## Finding a wanted Young's modulus among crystals with the rock-salt structure that contain oxygen

This section searches 9 crystals with the rock-salt structure that contain oxygen for a crystal with a Young's modulus of 181.00 GPa, allowing a deviation of 7.00 GPa. Calculations with PBEsol in VASP are carried out for one candidate after another. The table below lists the formation energy of each candidate, taken from earlier calculations.

```
candidate  formation energy (eV/atom)
EuO                            -2.982
BeO                            -2.420
ZnO                            -1.379
NiO                            -0.561
FeO                            -0.902
CaO                            -3.089
MgO                            -2.825
SrO                            -2.831
PbO                            -1.047
```

For crystals with the rock-salt structure that contain oxygen, earlier results show a general trend: where the formation energy is higher, the Young's modulus is mostly lower. This trend guides the choice.

The calculation for NiO, the first candidate, gives 145.11 GPa. The value falls short of the target. The next choice is FeO, which has a lower formation energy of -0.902 eV/atom, and the calculation gives 133.45 GPa. The value for FeO runs against the expected trend and lies further from the target. Other factors besides the formation energy play a part, and the search continues. Since the result is below the target, a crystal with a lower formation energy is chosen next. This is ZnO, whose formation energy is -1.379 eV/atom, and its result is 184.96 GPa. This crystal meets the target of 181.00 GPa within the tolerance, and the search ends after three runs.